## Finding the right biaxial strain in the (0001) plane for a target mean nearest-neighbour distance in InCuI4 (R-3m)

For InCuI4 (R-3m), I searched for the biaxial strain in the (0001) plane that sets its mean nearest-neighbour distance to 2.9188 Å, within 0.0030 Å, using PBE+D3(BJ) in the unnamed plane-wave code. Only the following settings could be computed: -3, -1.5, 0, +1.5 and +3 %.

I began with 0 %, which gives 2.9320 Å.

So far the value was too high. It is well established that stretching a crystal usually moves its atoms apart, so the next setting to try was -1.5 %, and it gave 2.9183 Å.

That is close enough to the target of 2.9188 Å, so the search ends after two runs.

Between the runs, an interpolation puts the exact value of 2.9188 Å at roughly -1.45 %.